At which strain along [010] under uniaxial stress the density of AgMo4 (Fmmm) comes to 10.045 g/cm³, within 0.009 g/cm³, is settled here by calculations with PBE in VASP 6.6.1. Within this work, runs are possible at -1.5, 0, +1.5 and +3 % and at no other settings.

First, 0 % is tried, giving 10.104 g/cm³. It is known that stretching a crystal usually lowers its density. With the present value too high, the next run therefore uses +3 %, which yields 9.974 g/cm³. According to a linear estimate from the last two runs, the target lies near +1.4 %. The closest available setting, +1.5 %, gives 10.042 g/cm³. The tolerance is satisfied at this point, which concludes the search.